Which of 9 crystals that contain zirconium has a formation energy of −2.1123 eV/atom, within 0.0700 eV/atom? To answer this, candidates are calculated one after another with PBE in VASP. Values of mean nearest-neighbour distance from earlier calculations are collected for all candidates in the following table.

| candidate | mean nearest-neighbour distance (Å) |
|---|---|
| ZrHf3N2 (Amm2) | 2.239 |
| ZrO2 (P3_121) | 1.969 |
| ZrHfS3O (Imma) | 2.313 |
| Zr3VCN3 (Amm2) | 2.221 |
| Ba3ZrSn2O9 (P4/mmm) | 2.263 |
| ZrGeO4 (P4/mmm) | 2.149 |
| ZrTiSn2O6 (R3m) | 2.016 |
| ZrHfTa2O8 (C222) | 2.054 |
| Sr2ZrHfO6 (Pmm2) | 2.192 |

Among crystals that contain zirconium, a larger mean nearest-neighbour distance has mostly come with a higher formation energy in earlier results. The search used this to decide which candidate to try. ZrHf3N2 is calculated first, with a result of −1.2553 eV/atom. This is too high, so a crystal with a smaller mean nearest-neighbour distance is next: ZrGeO4, whose mean nearest-neighbour distance is 2.149 Å. It gives −2.0734 eV/atom. This crystal meets the target within the tolerance, which ended the search after two runs.